Which biaxial strain in the (001) plane gives ZnPbO2 (P4/nmm) a density of 7.02 g/cm³, within 0.01 g/cm³? This is found by calculation, with PBEsol in VASP. The choice is restricted to 0, +1, +2 and +3 %.

The search begins at 0 %, which gives 7.15 g/cm³. So far the result is too high. It is known that stretching a crystal usually lowers its density. The search therefore moves to +1 %, which gives 7.09 g/cm³. On a linear estimate the target lies at about +2.2 %. The nearest setting that can be used is +2 %. It gives 7.02 g/cm³. That meets the target of 7.02 g/cm³ within the tolerance, so no further runs are needed.